The aim of this search is the strain along [100] under uniaxial stress that brings the basal-plane lattice thermal conductivity at 300 K of Be2SeS (I-42d) to 53.27 W/(m K) within 0.20 W/(m K). All runs use PBEsol in VASP 6.6.1. I can only run calculations at the following settings: -0.8, 0, +0.8 and +1.6 %.

At 0 % I get 56.59 W/(m K). The result lies above the target. To find out which way to go, I added a run at +0.8 %, with a result of 54.53 W/(m K). The linear estimate from the last two runs is about +1.29 %. At +1.6 %, the nearest setting I can use, the result is 53.21 W/(m K). With that, the target of 53.27 W/(m K) is met within the tolerance, after three runs in total.